Crystals of space group R-3m that contain tungsten with a given density of states near the Fermi level

Which of 10 crystals of space group R-3m that contain tungsten has a density of states near the Fermi level of 1.1 states/eV per atom, within 0.1 states/eV per atom? The density of states near the Fermi level is calculated for one candidate at a time with PBEsol in VASP. The table lists the mean nearest-neighbour distance of each candidate as obtained in earlier calculations.

| candidate | mean nearest-neighbour distance (Å) |
|---|---|
| AgW3 | 2.6624 |
| Nb3W | 2.7963 |
| WMo3 | 2.7138 |
| HfWC2 | 2.2105 |
| TiWC2 | 2.1531 |
| WB2 | 1.9321 |
| NaWO2 | 2.1779 |
| Ti3W | 2.7403 |
| TaW4 | 2.7361 |
| ZrWC2 | 2.2179 |

Earlier results for crystals of space group R-3m that contain tungsten show that those with a larger mean nearest-neighbour distance mostly have a higher density of states near the Fermi level, which guides the choice of candidates.

The first candidate, NaWO2, gives a density of states near the Fermi level of 0.2 states/eV per atom.

Since the value is too low, Nb3W follows, with its larger mean nearest-neighbour distance of 2.7963 Å. The result is 1.1 states/eV per atom.

This crystal is therefore the one sought, and the search ends.